**Search among crystals of three elements for a target Fermi velocity**

Target: a Fermi velocity of 6.818 ×10⁵ m/s (within 0.300 ×10⁵ m/s) among 11 crystals of three elements. Candidates are calculated one at a time with LDA using ABINIT 10.8.3. Known volume per atom of the candidates, from earlier calculations:

| candidate | structure | volume per atom (Å³) |
|---|---|---|
| ZrTaC2 | R-3m | 11.520 |
| Al2CuAg | R3m | 14.462 |
| CdAgSb | half-Heusler | 22.677 |
| Na2AuSn | F-43m | 19.944 |
| InIrAs | half-Heusler | 19.011 |
| VCdFe2 | Heusler | 12.321 |
| TiTaN2 | P-3m1 | 9.882 |
| InNiSn | half-Heusler | 18.670 |
| ZrMoC2 | P-6m2 | 11.004 |
| NbVN2 | P-6m2 | 9.379 |
| YCu2Pb | Heusler | 17.781 |

Among crystals of three elements, a larger volume per atom has mostly gone with a higher Fermi velocity in earlier results. The choice of the next candidate relies on this, within crystals of three elements only.

A first calculation for VCdFe2 yields 1.821 ×10⁵ m/s. Too low: the search moves to a larger volume per atom, choosing CdAgSb (22.677 Å³). The result is 9.391 ×10⁵ m/s. Drawing a straight line through the last two results gives a volume per atom near 19.157 Å³. InIrAs, with 19.011 Å³, is the closest left and gives 6.270 ×10⁵ m/s. Linear estimate: a volume per atom of about 19.655 Å³. The nearest remaining candidate, Na2AuSn (19.944 Å³), gives 7.789 ×10⁵ m/s. The search did not find the wanted crystal. Its volume per atom should fall between 19.011 Å³ and 19.944 Å³, going by the rule followed and the results from four runs. No candidate left untried lies in that interval. The closest result was for InIrAs, with 6.270 ×10⁵ m/s.